We want to know at which biaxial strain in the (0001) plane the minimum direct gap of Zr3Ti2Pb5O15 (R3m) comes to 2.709 eV, give or take 0.010 eV. The calculations were done with LDA in CP2K. The relaxation of the structures was done separately, with PBE, before these calculations. Keep in mind that we can run it at -2.4, -1.2, 0, +1.2 and +2.4 %, and at no other setting.

At +2.4 %, the first calculation gave 2.506 eV. The first run was at one end of the available settings, and its result came out too low. That leaves only the settings on one side, so the next run used +1.2 %, which gives 2.558 eV. The linear estimate from the two latest runs is about -2.3 %. At -2.4 %, the nearest setting available, the result was 2.705 eV. That meets the target within the tolerance, so there was no need to go further. In all, the search used three runs.